# Search among crystals that contain arsenic for a target maximum atomic spin moment

This entry searches 12 crystals that contain arsenic for a maximum atomic spin moment of 3.88 μB within 0.20 μB. Each candidate is calculated in turn with PBE+U in VASP.

The following values of volume per atom come from earlier calculations on the candidates.

| candidate | volume per atom (Å³) |
|---|---|
| LiNiAsO4 (Pnma) | 11.0 |
| Mg2NiAs2O8 (P2_1/c) | 13.7 |
| EuAsP9 (Cmc2_1) | 22.4 |
| EuAs2P8 (Cmc2_1) | 23.3 |
| Ca9EuMg5As10 (Cm) | 25.4 |
| FeAs2O6 (Pmna) | 17.6 |
| NaFeAsO4 (R-3) | 14.5 |
| Al2Fe2As2O9 (Pbam) | 12.8 |
| CsCrAs2O7 (P-1) | 16.1 |
| KMnAsO4 (Pna2_1) | 17.2 |
| NaFeAs2O7 (C2) | 12.8 |
| MnSnAs2O8 (C2/c) | 14.3 |

Within crystals that contain arsenic, earlier data link a larger volume per atom with a larger maximum atomic spin moment in most cases. This guides the choice, and the rule is not applied beyond crystals that contain arsenic. First candidate: CsCrAs2O7, giving 2.92 μB. Below target, so a larger volume per atom is needed. FeAs2O6, at 17.6 Å³, gives 3.75 μB. The search stops here, since this crystal meets the target. Total: two runs.